Effect of pressure on the volume per atom of Ba2HfTiO6 (P4/mmm)

Calculations with CHGNet 0.3.0 in the chgnet package were run to find the pressure that brings the volume per atom of Ba2HfTiO6 (P4/mmm) to 13.252 Å³, within 0.040 Å³. For this search, the permitted settings are 0, 2.5, 5 and 10 GPa and no others.

A first run at 2.5 GPa results in 13.814 Å³.

It is known that pressure lowers the volume per atom. As the current value is too high, the next setting is 10 GPa, and it gives 13.279 Å³. That is close enough to 13.252 Å³, so the search stops after two runs.